For TiSiC2 (P6_3mc), I want the biaxial strain in the (0001) plane that puts the mean nearest-neighbour distance at 1.925 Å, within 0.001 Å. The runs use PBE in Quantum ESPRESSO 7.5. I could only run the calculations at -1.5, 0, +1.5 and +3 %.

The run at -1.5 % comes first and gives 1.918 Å.

The value so far is too low. Since stretching a crystal usually moves its atoms apart, I moved to 0 %, which gave 1.925 Å. This result is within the tolerance, which ends the search after two runs.